The mean nearest-neighbour distance of ZnO (zinc blende) depends on the biaxial strain in the (001) plane. We look for the setting that gives 2.0089 Å, within 0.0006 Å. Each run uses PET-OMat-S in UPET. Only a fixed set of settings is available: -0.75, 0, +0.75 and +1.5 %.

At −0.75 % the calculation gives 2.0016 Å. Here stretching a crystal usually moves its atoms apart. Our result is too low, so 0 % is the sensible next step. It yields 2.0043 Å.

The linear estimate from the last two runs is about +1.28 %. The nearest setting we can use is +1.5 %. The result is 2.0101 Å. Between 0 % and +1.5 % the value crosses the target. At +0.75 %, inside this range, we find 2.0072 Å. No setting meets the target of 2.0089 Å. The settings +0.75 % and +1.5 % are neighbours, and the target lies between their results. Neither result falls within the tolerance. The closest is +1.5 %, with 2.0101 Å. A straight line between the two results reaches 2.0089 Å at about +1.19 %.